At which biaxial strain in the (0001) plane does the density of VN (P6_3/mmc) come to 6.091 g/cm³, within 0.007 g/cm³? PET-OMat-S calculations in UPET were used to find out. Runs were possible only at 0, +0.5, +1 and +1.5 %.

At +0.5 %, the initial run yielded 6.187 g/cm³. The last result was too high. The next setting, +1 %, was chosen on the side indicated by the fact that stretching a crystal usually lowers its density. It gave 6.138 g/cm³.

By linear estimate from the two latest runs, the target lay near +1.48 %. The next run used +1.5 % and gave 6.091 g/cm³. This satisfied the target value, 6.091 g/cm³, within the tolerance. The search was stopped after three runs.

All runs from the steps above were collected in the table below, earliest first.

```json
[
  {"strain (%)": 0.5, "density (g/cm³)": 6.187},
  {"strain (%)": 1, "density (g/cm³)": 6.138},
  {"strain (%)": 1.5, "density (g/cm³)": 6.091}
]
```